### Search over biaxial strain in the (11-20) plane for a target minimum direct gap of MgZnCdO3 (P3m1)

For MgZnCdO3 (P3m1), the biaxial strain in the (11-20) plane is varied until the minimum direct gap comes to 2.48 eV within 0.02 eV. Method: HSE06@PBE, program: GPAW 26.7.0. Prior to these calculations, all structures had been relaxed with PBEsol. Runs are possible only at the following settings: -2, -1, 0, +1 and +2 %.

The first run is made at 0 %. Result: 2.72 eV. The value is above the target. A second run at −2 % is made to find the direction and gives 2.81 eV. The last step went the wrong way, so +1 %, on the other side, is tried next. It gives 2.61 eV. A straight line through the last two runs reaches the target at about +2.9 %. The nearest available setting, +2 %, gives 2.49 eV. This is within the tolerance, and the search ends.

A record of all runs, in chronological order, is given below.

\begin{tabular}{lr}
\hline
strain (\%) & minimum direct gap (eV) \\
\hline
0 & 2.72 \\
-2 & 2.81 \\
1 & 2.61 \\
2 & 2.49 \\
\hline
\end{tabular}